The question addressed here is which of 9 crystals of space group P3m1 reaches a minimum direct gap of 1.72 eV, allowing a deviation of 0.09 eV. Candidates were calculated singly with PBE0@PBE in GPAW 26.7.0. All calculations start from structures relaxed with PBEsol. For every candidate, the mean atomic mass is known beforehand and given below.

| candidate | mean atomic mass (u) |
|---|---|
| Al2AsP | 40 |
| Mg3Cd3TeS5 | 58 |
| Y2AlGaN4 | 41 |
| YAlN2 | 36 |
| Mg3CdS4 | 39 |
| AlIn3N4 | 53 |
| Cd3TeSe2 | 104 |
| AlBP2 | 25 |
| Al2GaInN4 | 37 |

Among crystals of space group P3m1, a higher mean atomic mass has in earlier results mostly gone together with a smaller minimum direct gap, and the search makes use of this.

The value obtained for AlBP2, the starting candidate, is 2.78 eV.

The value lies above the target. AlIn3N4, whose mean atomic mass is higher at 53 u, is therefore calculated next and gives 1.81 eV.

This is the crystal that was looked for, and the search concludes after two runs.